Using PET-OMat-S in UPET 0.3.1, I searched for the strain along [1-100] under uniaxial stress that gives GaN (wurtzite) a density of 5.96 g/cm³, within 0.01 g/cm³. Runs were possible only at -2.4, -1.2, 0, +1.2 and +2.4 %, so the answer is limited to these settings.

The first run, at 0 %, gives 5.91 g/cm³. The value so far is too low. Since stretching a crystal usually lowers its density, I moved to -1.2 %, which gave 5.96 g/cm³. That is close enough to 5.96 g/cm³: -1.2 % gives 5.96 g/cm³. I needed two runs.